The goal: among 10 crystals that contain arsenic, find a minimum direct gap of 0.83 eV. Within 0.04 eV is fine. The minimum direct gap comes from RPBE, run in GPAW, candidate by candidate. One thing to know: the crystal structures came from an earlier relaxation with PBEsol.

The table lists the mean atomic mass for each candidate. We have those numbers already.

| candidate | structure | mean atomic mass (u) |
|---|---|---|
| Al3In5As4P4 | Cm | 67 |
| AlGa3SbAs2P | Pm | 67 |
| GaIn4AsP4 | Cm | 73 |
| Al5As2P3 | Imm2 | 38 |
| Al3Sb5As4P4 | P1 | 70 |
| BaPb2As2O8 | P1 | 64 |
| In2BSbAs2 | Imm2 | 85 |
| GaBAs2 | P-4m2 | 58 |
| Al5Ga2InSb2As6 | Pm | 68 |
| GaAs | zinc blende | 72 |

Earlier results for crystals that contain arsenic show a pattern. Those with a higher mean atomic mass mostly have a smaller minimum direct gap. We use that to pick the next candidate. Start with GaIn4AsP4. It comes out at 0.61 eV. Too low. So next we want a lower mean atomic mass. That's Al3Sb5As4P4, at 70 u. It gives 0.26 eV. The result for Al3Sb5As4P4 moved away from the target. That goes against the rule of thumb. So the mean atomic mass isn't all that counts. We keep going. As the result falls short of the target, BaPb2As2O8, with a lower mean atomic mass of 64 u, is calculated next and gives 3.74 eV. A linear estimate from the last two results says: mean atomic mass near 69 u. The nearest candidate left is Al5Ga2InSb2As6, with 68 u. Result: 0.74 eV. That's below the target. We go for a lower mean atomic mass: Al3In5As4P4, with 67 u. Result: 0.83 eV. So this is the crystal we were looking for.